We look for the pressure that gives BN (P6_3/mmc) a band gap of 4.650 eV, within 0.020 eV. Each run is an HSE06@PBE calculation in GPAW. Structure relaxation was a separate step. It used another method, r2SCAN+rVV10. The available settings are 0, 1.5, 3 and 4.5 GPa. No other values can be used.

Run 1 is at 0 GPa. We get 4.817 eV.

The first run used the setting at one end of the range, and its value is too high. Only settings on one side are left. The next run uses 3 GPa. It gives 4.487 eV.

From the last two runs, a straight line points to about 1.5 GPa. We use 1.5 GPa, the nearest available setting. The result is 4.640 eV.

This is within the tolerance, so the search ends.